## Finding the biaxial strain in the (001) plane that gives Si11Sn (C222) a set density

The density of Si11Sn (C222) depends on the biaxial strain in the (001) plane. We look for the setting that gives 3.364 g/cm³, within 0.008 g/cm³. Each run uses GFN1-xTB in tblite 0.8.0. Only a fixed set of settings is available: -1.6, -0.8, 0, +0.8 and +1.6 %.

We begin with 0 %. This gives 3.445 g/cm³.

Our current result is too high. Because stretching a crystal usually lowers its density, we choose +0.8 % next. That run gives 3.402 g/cm³.

A straight line through the last two runs reaches the target at about +1.51 %. The nearest available setting is +1.6 %. It gives 3.360 g/cm³.

That is close enough to 3.364 g/cm³, and we stop here after three runs.

Each run from the steps above has one row in the table. The rows follow the order of the runs.

```
strain (%)  density (g/cm³)
0                     3.445
0.8                   3.402
1.6                   3.360
```